This part records a search among 13 lanthanum-doped crystals for a substitution energy of 0.7 eV, within 0.1 eV. Each candidate was calculated on its own with PBEsol in VASP. For reference, this table shows the change in volume per atom of each candidate from earlier calculations.

| candidate | crystal structure | defect | change in volume (%) |
|---|---|---|---|
| YOs2 | P6_3/mmc | La-doped, cell of 36 atoms | 0.6 |
| BaMg2 | P6_3/mmc | La-doped, cell of 36 atoms | −1.5 |
| Sc2Si2O7 | Fd-3m | La-doped, cell of 44 atoms | 3.3 |
| YNi2B2C | I4/mmm | La-doped, cell of 30 atoms | 1.6 |
| YB2C2 | P4/mbm | La-doped, cell of 40 atoms | 1.9 |
| MgZn3O4 | P3m1 | La-doped, cell of 32 atoms | 5.0 |
| Ba3Si4 | P4_2/mnm | La-doped, cell of 28 atoms | −2.6 |
| MgZnO2 | R3m | La-doped, cell of 32 atoms | 5.0 |
| BaSrSi4 | P2/m | La-doped, cell of 24 atoms | −2.9 |
| HfO2 | P4_2/nmc | La-doped, +0.5% biaxial strain in the (001) plane, cell of 24 atoms | 2.8 |
| YSb | rock salt | La-doped, cell of 32 atoms | 1.1 |
| YAuO2 | P6_3/mmc | La-doped, cell of 32 atoms | 2.1 |
| BaAu5 | P6/mmm | La-doped, cell of 36 atoms | −0.8 |

I chose candidates using a trend from earlier results for lanthanum-doped crystals. Within this group, a larger change in volume per atom is mostly accompanied by a higher substitution energy.

The first candidate was La-doped YSb. Its substitution energy came out as 0.0 eV. To bring the value up, I turned to a crystal with a larger change in volume per atom. That was La-doped HfO2, at 2.8 %, which gave 3.3 eV. From a linear estimate through the last two results, the target lies near a change in volume per atom of 1.5 %. The closest remaining candidate is La-doped YNi2B2C, at 1.6 %. It gave 0.7 eV. With this result within the tolerance, the search is over after three runs, and this is the crystal I was after.